Calculations with HSE06@PBE in GPAW 26.7.0 determine at which biaxial strain in the (0001) plane the minimum direct gap of SiO2 (P3_121) comes to 8.016 eV within 0.010 eV. Before computing these values, we optimize the structures with PBEsol. The available settings are limited to -2.4, -1.2, 0, +1.2 and +2.4 %.

We start at 0 % and obtain 7.971 eV. Since one run alone does not reveal the direction and the value is too low, we try -2.4 % next and obtain 8.065 eV. The last two runs define a straight line that meets the target at about -1.1 %. We therefore calculate at -1.2 %, the nearest option, which gives 8.018 eV. This lies within the tolerance of the target, and the search ends here.